This part of the report searches for the pressure that gives Ca2PI (R-3m) a c-axis lattice thermal conductivity at 300 K of 3.8 W/(m K), within 0.2 W/(m K), based on calculations with PBEsol in Quantum ESPRESSO 7.5. Only the settings 0, 2, 4 and 8 GPa were available for the runs.

Starting at 0 GPa, the calculation returns 1.7 W/(m K).

A value below the target was obtained in the first run, which used a setting at one end of the range. The search is therefore continued on the one remaining side, with 4 GPa. The result is 3.7 W/(m K). The run at 4 GPa gives 3.7 W/(m K), which meets the target of 3.8 W/(m K), so the search ends after two runs.